We searched for the thickness of a film with (110) faces that brings the surface energy of PbSe (rock salt) to 0.370 J/m² within 0.006 J/m², using PET-OMAD-S in UPET. We can run at 4.4, 8.7, 13.1 and 17.4 Å and at no other setting.

The run at 17.4 Å comes first and gives 0.389 J/m². With the first run at an extreme setting and its value too high, the search can only continue to one side. 8.7 Å gives 0.335 J/m². The target lies between the results at 8.7 Å and 17.4 Å, so the next run is at 13.1 Å. It gives 0.369 J/m². The result is within tolerance, which ends the search after three runs.

The table lists every run above in order.

```
thickness (Å)  surface energy (J/m²)
17.4                           0.389
8.7                            0.335
13.1                           0.369
```